The aim was to find the share of Se replaced by Te at which the band gap of Sn3Se4S2 (single layer) came to 0.96 eV, within 0.05 eV. The runs used PBE+D3 in GPAW. The atomic positions and cells came from an earlier relaxation with PBEsol. Only a fixed set of settings was available for the simulations: 0, 25, 50, 75 and 100 %.

The search began at 25 %, which gave 0.56 eV. Too low, and with only one point the direction was unknown. A second run at 0 % gave 0.97 eV.

That settled it. The result lay within the tolerance, and two runs had been enough. Interpolated from the runs, the setting for exactly 0.96 eV came out at about 0.6 %.